# Finding a crystal with a given volume per atom among crystals of space group Cmcm that contain silicon

Calculations with PBE in VASP are used to search 13 crystals of space group Cmcm that contain silicon. The target is a volume per atom of 13.96 Å³, with a tolerance of 0.20 Å³. One candidate is calculated at a time.

Each candidate is listed with its mean atomic mass, which is known beforehand.

```
candidate    mean atomic mass (u)
Zr3V2Si3                     57.5
Dy3Co2Si3                    86.2
PrFe2Co3Si3                  57.1
Y3Mn2Si3                     57.6
ErMn2SiB                     63.2
Ho2CoSi3Ge                   78.0
Fe2SiB2                      32.3
HgPdSi2                      90.8
HfVNiSi4                     57.2
Ho2YMn2Si3                   76.6
Y3Fe2Si3                     57.8
Sc3Cr2Si3                    40.4
Ti3Co2Si3                    43.2
```

For crystals of space group Cmcm that contain silicon, earlier results indicate that the mean atomic mass and the volume per atom tend to rise together. This informs which candidate to try. We begin with HfVNiSi4. The result is 14.22 Å³. The result lies above the target. We therefore turn to a crystal with a lower mean atomic mass: PrFe2Co3Si3, at 57.1 u. Its value is 14.10 Å³. With this result the target is met. The search ends here.